This entry searches 8 crystals that contain chlorine for one with a shear modulus of 15.07 GPa, within 0.40 GPa. Candidates are calculated one by one with PBEsol+D3 in SIESTA.

Known mean nearest-neighbour distance, taken from earlier calculations, per candidate:

| candidate | structure | mean nearest-neighbour distance (Å) |
|---|---|---|
| CsKAgSbCl6 | F-43m | 2.81 |
| Ca2AsCl | R-3m | 2.88 |
| Rb4ClF3 | Pm-3m | 2.96 |
| Rb3BrCl2 | P-3m1 | 3.31 |
| AgBiPCl | R3m | 2.71 |
| NaClO3 | P2_1/m | 1.70 |
| Rb4HCl3 | P4/mmm | 3.15 |
| MgCl2 | CdI2 type | 2.51 |

For crystals that contain chlorine, earlier results indicate that the shear modulus is mostly lower where the mean nearest-neighbour distance is larger. The search uses this to decide which candidate to try.

The first candidate is Rb4HCl3. Its shear modulus is 8.09 GPa. Too low. Next is a crystal with a smaller mean nearest-neighbour distance, MgCl2 at 2.51 Å. Result: 15.32 GPa. This is the one that was looked for, with the target of 15.07 GPa met.